Finding the strain along [0001] under uniaxial stress that gives Zr3Si5C8 (P3m1) a chosen effective electron mass

We want to know at which strain along [0001] under uniaxial stress the effective electron mass of Zr3Si5C8 (P3m1) reaches 0.93 mₑ, within 0.01 mₑ. We answer this with RPBE calculations in ABINIT. Before these calculations, all structures were relaxed with a different method, PBE. Runs are available at -1, 0, +1 and +2 % and at no other settings.

A first calculation at 0 % returns 0.88 mₑ. Since the result is below the target and one run gives no direction, we add a run at +1 %, which yields 0.86 mₑ. Since the last step took us away from the target, the next setting is -1 %, on the other side. It gives 0.93 mₑ. This is within the tolerance, so the search is complete.

All runs discussed so far are collected in the following table, in the order they were carried out.

| strain (%) | electron mass (mₑ) |
|---|---|
| 0 | 0.88 |
| 1 | 0.86 |
| -1 | 0.93 |